The aim here is to find which of 11 crystals of space group P4/nmm has an elastic constant C13 of 27.9 GPa within 2.0 GPa, calculating the elastic constant C13 with PET-MAD-S 1.6+D3(BJ) in UPET for one candidate at a time. Earlier calculations give the mean nearest-neighbour distance of every candidate, and these values are collected in the following table.

```
candidate,mean nearest-neighbour distance (Å)
KAgTe,3.1016
BaPbF4,2.3788
BaZnSbF,2.6865
KNaSe,3.0556
BaZnPF,2.5429
BaZnAsF,2.5935
BaLiTeF,2.7137
YScN2,2.2353
ZrSiSe,2.6806
NaLiSe,2.7018
HfSiSe,2.6595
```

Earlier results for crystals of space group P4/nmm show that those with a larger mean nearest-neighbour distance mostly have a lower elastic constant C13, and this guided the choice of candidates.

The search begins with BaZnAsF, which gives an elastic constant C13 of 38.5 GPa.

Being too high, the result leads to BaLiTeF, a candidate with a larger mean nearest-neighbour distance of 2.7137 Å. Its calculation gives 28.2 GPa.

This crystal meets the target within the tolerance and ends the search.